We screen 12 crystals that contain hafnium for a mean nearest-neighbour distance of 2.579 Å, allowing 0.020 Å, with sequential SevenNet-0 calculations in SevenNet.

We list the known mean atomic mass of the candidates below.

| candidate | structure | mean atomic mass (u) |
|---|---|---|
| Ca2ZrHfO6 | P4/mmm | 45 |
| ZrHf2TiO8 | P-42m | 52 |
| Hf6TaC7 | R-3m | 95 |
| HfTiSi2 | P2_1/m | 71 |
| HfTiO4 | I4_1/a | 48 |
| Hf2NbGeO8 | C2/m | 54 |
| HfVWC2 | R3m | 87 |
| Hf2Ti3NbN6 | Cm | 56 |
| HfNi2Sb | P6_3/mmc | 104 |
| HfZnO3 | R3c | 58 |
| HfPbO3 | Pnma | 87 |
| HfO2 | Pnma | 70 |

Among crystals that contain hafnium, earlier results indicate that the mean atomic mass and the mean nearest-neighbour distance mostly rise together, with a higher mean atomic mass pointing to a larger mean nearest-neighbour distance. This guides the search. Our first calculation, for Hf2NbGeO8, gives 2.161 Å. To bring the value up, we move to Hf6TaC7, which has a higher mean atomic mass (95 u). Its result is 2.303 Å. The result lies below the target, which points to HfNi2Sb with its higher mean atomic mass of 104 u. It yields 2.590 Å. The crystal thus meets the target of 2.579 Å, and no further candidate is needed.